Among 12 crystals of space group P3m1, one with a formation energy of -0.13 eV/atom within 0.03 eV/atom is sought. PBE+D3(BJ) calculations in GPAW, one candidate at a time.

Below are the volumes per atom of all candidates, as calculated earlier.

| candidate | volume per atom (Å³) |
|---|---|
| TiWSeS3 | 18.36 |
| Mo4SeS7 | 17.54 |
| TaSbS4 | 20.81 |
| Ga7InTe8 | 30.44 |
| Ga2Tl2TeSe3 | 28.48 |
| Sn4SeS7 | 22.79 |
| NbSbCl | 21.48 |
| BaGeCO | 17.76 |
| ZnPb2I6 | 37.74 |
| ZrTaTeS3 | 21.19 |
| W3MoSe6S2 | 19.13 |
| Hg2PI | 31.98 |

Earlier results for crystals of space group P3m1 show that a larger volume per atom mostly goes with a higher formation energy. This guides the choice of candidates.

Candidate 1 is Ga2Tl2TeSe3, with a formation energy of -0.28 eV/atom. Since the result falls short, the next pick has a larger volume per atom: Hg2PI at 31.98 Å³, yielding -0.12 eV/atom. Close enough to -0.13 eV/atom, so this is the crystal sought.